The task is to find, among 14 crystals of space group P3m1 that contain germanium, one with an elastic constant C33 of 148.05 GPa within 9.00 GPa. Candidates are calculated one by one with PET-OMat-S in UPET.

The table gives the mean nearest-neighbour distance of the candidates, known from earlier calculations.

| candidate | mean nearest-neighbour distance (Å) |
|---|---|
| Pt2Ir2SiGe | 2.4772 |
| NiPdGe | 2.4477 |
| Si3Ge | 2.3848 |
| Ge2PbC3 | 2.0273 |
| GePbAsN | 2.2952 |
| GeSnPb2 | 2.8065 |
| Si3Ge4Pb | 2.4698 |
| TaGe2B | 2.2855 |
| Co2NiSiGe | 2.3508 |
| Si3Ge5Sn3C | 2.3992 |
| Si3Ge2PbC2 | 2.1751 |
| Mo3GeSnC3 | 2.0928 |
| ZnGeN2 | 1.8925 |
| Ni3PdSiGe | 2.4012 |

Among crystals of space group P3m1 that contain germanium, a larger mean nearest-neighbour distance has mostly gone with a lower elastic constant C33 in earlier results, and the search uses this as a guide.

For the first candidate, Ni3PdSiGe, the elastic constant C33 comes out as 199.80 GPa.

The value is too high. With a larger mean nearest-neighbour distance of 2.4772 Å, Pt2Ir2SiGe is next and gives 176.83 GPa.

The result is too high. A crystal with a larger mean nearest-neighbour distance follows, GeSnPb2 at 2.8065 Å, and gives 64.81 GPa.

The search ends without a match. From the results so far and the rule that guided the search, the wanted crystal should have a mean nearest-neighbour distance between 2.4772 Å and 2.8065 Å, yet no untried candidate falls in that range. The closest result was 176.83 GPa, for Pt2Ir2SiGe.